### Picking out one of the films that contain silicon by its work function

We have 17 films that contain silicon and want one whose work function is 4.65 eV, plus or minus 0.05 eV. One candidate at a time, we calculate it with PBE in VASP 6.6.1. From earlier calculations, we already know the mean nearest-neighbour distance of each candidate:

```
candidate	crystal structure	film	mean nearest-neighbour distance (Å)
YPt2Si2(100)	P4/nmm	8.4 Å	2.5324
VW3Si8(010)	Immm	7.9 Å	2.5320
HfSi(001)	Pnma	5.2 Å	2.5591
TaSi2(0001)	P6_222	6.6 Å	2.6091
Ni3Si(111)	Cu3Au type	8.1 Å	2.4459
PdPtSi2(010)	P2_1/m	5.4 Å	2.4000
BeAlNi3Si(010)	–	12 Å, Si at the surface	2.3352
Zr3Ru2WSi3(010)	Amm2	11.9 Å	2.5756
NbMoSi4(100)	Cmmm	6.9 Å	2.5868
Ni2HgSi(110)	P4/mmm	12.1 Å	2.4438
MoSi2(0001)	P6_222	11.0 Å	2.5086
ZrTiSi2(010)	Pmc2_1	15.5 Å	2.5330
LaSi(100)	Cmcm	6.9 Å	2.7557
NiPdSi2(100)	P2_1	4.5 Å	2.4037
TiSi2(010)	Fddd	8.3 Å	2.5149
VCo2NiSi2(100)	Pmn2_1	5.4 Å	2.2789
CaYSi4(11-20)	–	8 Å, Y at the surface	2.6077
```

We can lean on what is known for films that contain silicon. There, those with a larger mean nearest-neighbour distance have mostly shown a smaller work function, and this guides the choice.

So we try ZrTiSi2(010) first, and the work function is 3.73 eV. Since that's too low, we look for a smaller mean nearest-neighbour distance. For VCo2NiSi2(100) the mean nearest-neighbour distance is 2.2789 Å, and the result is 4.72 eV. The linear estimate says a mean nearest-neighbour distance of about 2.2969 Å. The best match left is BeAlNi3Si(010), with 2.3352 Å, and it comes out at 4.95 eV. Against what the rule of thumb suggests, BeAlNi3Si(010) takes us further from the target, which shows the mean nearest-neighbour distance isn't the whole story. We're over the target, so the next candidate should have a larger mean nearest-neighbour distance. NiPdSi2(100) has 2.4037 Å, and it comes out at 4.73 eV. A linear estimate from the last two results points to a mean nearest-neighbour distance of roughly 2.4286 Å. So we take Ni2HgSi(110), whose mean nearest-neighbour distance is 2.4438 Å, and get 4.70 eV. Since the result is within the tolerance of the target value, this is the crystal we wanted.